## ZrSi2 (Cmcm): finding the thickness of a film with (001) faces that gives the wanted density of states near the Fermi level

Goal: a density of states near the Fermi level of 0.389 states/eV per atom for ZrSi2 (Cmcm), within 0.009 states/eV per atom, by adjusting the thickness of a film with (001) faces. Calculations: LDA, VASP 6.6.1. The crystal structures were relaxed with PBE before these calculations. Runs are possible at 3.7, 5.5, 7.4 and 9.2 Å and at no other settings.

Starting at 7.4 Å, I get 0.405 states/eV per atom. The result is too high. I made a second run at 9.2 Å to find the direction, and it gives 0.383 states/eV per atom. This meets the target of 0.389 states/eV per atom within the tolerance, and I stopped after two runs.